Which of 12 crystals that contain niobium reaches a Young's modulus of 450.66 GPa, within 10.00 GPa? To answer this, I computed the Young's modulus of one candidate at a time with PET-OMat-S in UPET.

From earlier calculations, I compiled the formation energy of all candidates, as listed below.

```
candidate	formation energy (eV/atom)
NbSi2C3 (I-4m2)	0.0629
TaNbMo3 (R3m)	-0.1282
NbMo3Si3Ge (Pm)	-0.2430
Ta2NbN3 (P6_3/mmc)	-0.9564
TaNbCrMoC2 (P3m1)	-0.2999
HfTa2NbC4 (C2/m)	-0.7316
Nb3AlAgMo3 (Pmm2)	0.0539
ZrHfNbCN2 (P4/mmm)	-1.2948
NbRuB (P-62m)	-0.4997
TaNb3P4 (Cmmm)	-0.5475
Ta2NbC3 (C2/c)	-0.6046
NbMnSb2 (P-3m1)	-0.0387
```

Earlier results for crystals that contain niobium show that those with a higher formation energy mostly have a lower Young's modulus. I used this trend to guide the choice of candidates.

The first candidate was TaNbMo3, for which I obtained a Young's modulus of 220.47 GPa.

The result lies below the target, which calls for a lower formation energy. I took HfTa2NbC4, at -0.7316 eV/atom, and its calculation gave 449.37 GPa.

This matches the target of 450.66 GPa within the tolerance, so the search ended here after two runs.